Using r2SCAN in VASP, I looked for the pressure at which the band gap of K2GaBO4 (F-43m) equals 4.29 eV to within 0.02 eV. The settings available to me were limited to 0, 2.5, 5 and 7.5 GPa.

At 0 GPa, the result is 4.17 eV. Because I had started at an extreme setting and fallen short, there was only one direction left to go. I moved to 5 GPa and obtained 4.42 eV.

By a straight line through the last two points, the target should lie around 2.4 GPa. At 2.5 GPa, the nearest setting, the result is 4.30 eV. This falls within the tolerance, and I stopped there.